Goal: among 9 crystals of two elements, find one with a density of 10.37 g/cm³ (tolerance 0.40 g/cm³). Each candidate is calculated separately in GPAW 26.7.0 at the PBEsol level.

The mean atomic mass, already known, is listed for each candidate:

| candidate | structure | mean atomic mass (u) |
|---|---|---|
| CdCu | Amm2 | 87.98 |
| Mg3Ru2 | P4_132 | 55.01 |
| Na5Li3 | Im-3m | 16.97 |
| Al3Pt | C2/m | 69.01 |
| CdPt7 | Fm-3m | 184.75 |
| ZnO | P6_3mc | 40.69 |
| SnBi | rock salt | 163.84 |
| ZnSe | P6_3mc | 72.18 |
| MnW | Cmmm | 119.39 |

For crystals of two elements, earlier results link a higher mean atomic mass with a higher density in most cases. Candidates are picked with this in mind.

Starting with Al3Pt, the density comes out at 7.50 g/cm³. To bring the value up, CdCu is chosen (mean atomic mass 87.98 u, higher). Result: 8.80 g/cm³. By a straight-line estimate the target lies at a mean atomic mass of about 110.89 u. Next is MnW (119.39 u), the closest left: 14.73 g/cm³. Search ends without a match. From the results so far and the rule guiding the search, the wanted crystal should have a mean atomic mass between 87.98 u and 119.39 u, but none of the untried candidates falls in that range. Closest result: CdCu, with 8.80 g/cm³. Total: three runs.